Among 8 crystals that contain aluminium, we seek one with a band gap of 2.464 eV, allowing a deviation of 0.100 eV. Each candidate is calculated separately with LAK, using VASP. The crystal structures used here had already been relaxed with PBE before these calculations were run.

The known mean atomic masses of the candidates are given in the table that follows.

\begin{tabular}{lrr}
\hline
candidate & structure & mean atomic mass (u) \\
\hline
NbAlO4 & P-4m2 & 30.6 \\
AlGa2N3 & P-3m1 & 34.7 \\
Al4Sb3As & P-43m & 68.5 \\
Al2Ga2Ni7 & P-6m2 & 54.9 \\
AlCo2Cu & P3m1 & 52.1 \\
Al4SbAs3 & Cm & 56.8 \\
HfAl2GeO6 & P4/mmm & 40.1 \\
ScAl3B2N6 & P3m1 & 19.3 \\
\hline
\end{tabular}

Earlier results for crystals that contain aluminium show that those with a higher mean atomic mass mostly have a smaller band gap, and this guided the choice of candidates. A first calculation, for AlCo2Cu, returns 0.000 eV. Being below the target, this calls for a lower mean atomic mass. The next candidate is therefore ScAl3B2N6, whose mean atomic mass of 19.3 u leads to 2.889 eV. Since the value lies above the target, the search moves to a higher mean atomic mass and takes NbAlO4 (30.6 u), which yields 2.696 eV. According to a linear estimate based on the last two results, a mean atomic mass of about 44.2 u should meet the target. Of the remaining candidates, HfAl2GeO6 lies closest at 40.1 u, and the calculation returns 2.542 eV. This crystal is therefore the one the search was looking for, found after four runs.